Searching point defects in crystals that contain tungsten for a given maximum gap near the Fermi level

The question is which of these 13 point defects in crystals that contain tungsten has a maximum gap near the Fermi level of 0.79 eV, within 0.02 eV. The maximum gap near the Fermi level is calculated with GFN1-xTB in tblite, one candidate at a time. Here is the change in volume per atom of each candidate, taken from earlier calculations:

\begin{tabular}{lrrr}
\hline
candidate & crystal structure & defect & change in volume (\%) \\
\hline
WMoSe4 & P-6m2 & Te-doped, cell of 24 atoms & -0.120 \\
WSeS & C2/m & P-doped, cell of 24 atoms & -2.052 \\
WS2 & P6\_3/mmc & N-doped, +2\% biaxial strain in the (0001) plane, cell of 24 atoms & -0.179 \\
WMo3Se3S5 & Pm & As-doped, cell of 24 atoms & -3.001 \\
W4SeS7 & P3m1 & As-doped, cell of 48 atoms & -1.367 \\
WSe2 & P6\_3/mmc & Te-doped, cell of 24 atoms & 0.157 \\
WMo3TeSe7 & Cm & As-doped, cell of 24 atoms & -3.330 \\
WMo3Se5S3 & P3m1 & 6.67\% As & -1.864 \\
W2SeS3 & P3m1 & V-doped, +1\% biaxial strain in the (0001) plane, cell of 24 atoms & -1.491 \\
WMoS4 & R3m & Ta-doped, cell of 24 atoms & -1.471 \\
W3MoSe2S6 & Pm & P-doped, cell of 24 atoms & -1.808 \\
WMoSe2S2 & Pm & As-doped, cell of 24 atoms & -2.584 \\
W3MoSe8 & Pmm2 & Te-doped, cell of 24 atoms & 0.115 \\
\hline
\end{tabular}

For point defects in crystals that contain tungsten, earlier results link a larger change in volume per atom to a larger maximum gap near the Fermi level in most cases. This is used to pick the next candidate.

I started with Te-doped WSe2 and got a maximum gap near the Fermi level of 1.10 eV. The result is above the target, so I moved to a crystal with a smaller change in volume per atom, namely As-doped W4SeS7 at −1.367 %. It gives 1.04 eV. The last result lies above the target. Going to a smaller change in volume per atom, the choice is As-doped WMoSe2S2 with −2.584 %, giving 0.78 eV. With this result inside the tolerance, the search is complete after three runs.